## Biaxial strain in the (001) plane as a route to a target maximum zone-centre phonon frequency without LO shift in SiGeO4 (Cmmm)

Task: find the biaxial strain in the (001) plane that gives SiGeO4 (Cmmm) a maximum zone-centre phonon frequency without LO shift of 819.7 cm⁻¹, within 4.0 cm⁻¹. The answer comes from PBEsol calculations done in VASP 6.6.1. The available settings are -1.5, 0, +1.5 and +3 %, and no others can be run.

At +1.5 %, the first value is 843.4 cm⁻¹. The value is too high. With only one run the direction is unknown, so the next run is at +3 %. It gives 819.0 cm⁻¹. This is within the tolerance. The search is complete.